Selection of a crystal with a target maximum atomic spin moment from films that contain gold

Calculations with r2SCAN in VASP are used to identify which of 12 films that contain gold has a maximum atomic spin moment of 1.063 μB, within 0.100 μB. The candidates are treated one at a time. Prior to these calculations, all structures were relaxed with PBEsol.

The density of states near the Fermi level of each candidate is known from earlier calculations and is listed below.

| candidate | crystal structure | film | DOS within 0.2 eV of the Fermi level (states/eV per atom) |
|---|---|---|---|
| HfMnAu(001) | – | 12 Å, Mn at the surface | 0.50 |
| TiAu(110) | – | 7 Å, Au at the surface | 0.84 |
| MnAu4(110) | I4/m | 9.1 Å | 0.29 |
| Ti3Au4Hg2(001) | – | 13 Å, Hg at the surface | 0.49 |
| NdAu2Si2(100) | I4/mmm | 4.3 Å | 0.80 |
| Ni2Au3(111) | – | 12 Å, Ni at the surface | 0.49 |
| Ti3Au2Pt(110) | – | 7 Å, Pt at the surface | 0.92 |
| TiAu2(001) | I4/mmm | 4.2 Å | 0.78 |
| MnAu2(001) | I4/mmm | 17.4 Å | 0.34 |
| Ni2Au(0001) | – | 12 Å, Au at the surface | 1.15 |
| Gd10Y5Au3Te12(001) | – | 9 Å, Gd at the surface | 0.49 |
| Ni3Au2(0001) | – | 10 Å, Au at the surface | 0.93 |

In earlier results for films that contain gold, the density of states near the Fermi level and the maximum atomic spin moment mostly move in opposite directions: a higher density of states near the Fermi level goes with a smaller maximum atomic spin moment. This is used to select candidates. The first candidate is TiAu2(001), whose maximum atomic spin moment comes out as 1.172 μB. This is too high, so a crystal with a higher density of states near the Fermi level is taken next: NdAu2Si2(100), whose density of states near the Fermi level is 0.80 states/eV per atom. It gives 3.016 μB. The result for NdAu2Si2(100) does not follow the rule of thumb, as it moved away from the target. The density of states near the Fermi level is therefore not all that matters, and the search is continued. Since the value is too high, a candidate with a higher density of states near the Fermi level follows, namely Ni2Au(0001) with 1.15 states/eV per atom. The calculation gives 0.712 μB. The result lies below the target. Moving to a lower density of states near the Fermi level, the next candidate is Ti3Au2Pt(110), at 0.92 states/eV per atom, and it gives 0.745 μB. With the value too low, TiAu(110) is chosen next for its lower density of states near the Fermi level of 0.84 states/eV per atom. Its result is 1.007 μB. The result matches the target of 1.063 μB, so this is the crystal that was looked for.